The question here is at which biaxial strain in the (001) plane the mean nearest-neighbour distance of Ca3Hf3Cd2C2 (P-4m2) reaches 2.4810 Å, within 0.0030 Å, and calculations with PBEsol in GPAW are used to answer it. The search is confined to the settings -3, -1.5, 0, +1.5 and +3 %, since these are the only ones at which a run can be made.

The first run, at 0 %, gives 2.4941 Å. It is known that stretching a crystal usually moves its atoms apart. With the current value too high, this fixes the side on which the search must continue, and the run with -3 % returned 2.4691 Å.

The last two runs, joined by a straight line, suggest that the target is reached at about -1.6 %. We therefore take -1.5 %, the nearest setting, and obtain 2.4813 Å. The result falls within the tolerance of the target, and the search is complete after three runs.